**Searching films that contain phosphorus for a target ionisation energy**

Using PBE in VASP, we calculate the ionisation energy of 12 films that contain phosphorus one at a time until we find one that reaches 5.7 eV within 0.1 eV. Each candidate's mean nearest-neighbour distance is already available from earlier calculations, and the table below sets these values out.

```
candidate          crystal structure                    film  mean nearest-neighbour distance (Å)
AlIn4P5(100)                    Imm2                   6.2 Å                               2.4831
Al5As2P3(100)                   Imm2                   4.0 Å                               2.3312
GaAlP2(11-20)                   P3m1                   7.8 Å                               2.3394
Ga5SbAs2P2(11-20)                R3m                   6.1 Å                               2.4348
Al2GaIn2P5(010)                   Cm                   6.0 Å                               2.3998
Al4SbAs2P(11-20)                 R3m                  10.2 Å                               2.4521
In3SbAsP(010)                   Imm2                   8.9 Å                               2.6509
Ga3SbAsP(11-20)                 P3m1                   6.2 Å                               2.4616
Al4AsP3(11-20)                   R3m                   7.9 Å                               2.3607
AlGa4P5(100)                       –  9 Å, Ga at the surface                               2.3830
In3SbP2(11-20)                  P3m1                   8.7 Å                               2.6086
In3AsP2(010)                    Imm2                  19.2 Å                               2.5843
```

For films that contain phosphorus, earlier results suggest that the mean nearest-neighbour distance and the ionisation energy tend to move in opposite directions: a larger mean nearest-neighbour distance mostly comes with a lower ionisation energy. This helps us choose among the candidates. For the first candidate, Ga3SbAsP(11-20), the ionisation energy comes to 5.0 eV. Since the value is too low, the search turns to a smaller mean nearest-neighbour distance, choosing Al5As2P3(100) (2.3312 Å). It gives 5.9 eV. By a linear estimate from the last two results, the target should lie at a mean nearest-neighbour distance of about 2.3602 Å. The candidate left that comes nearest is Al4AsP3(11-20), with 2.3607 Å, and its result is 5.6 eV. With this result inside the tolerance, we have found the crystal we were looking for.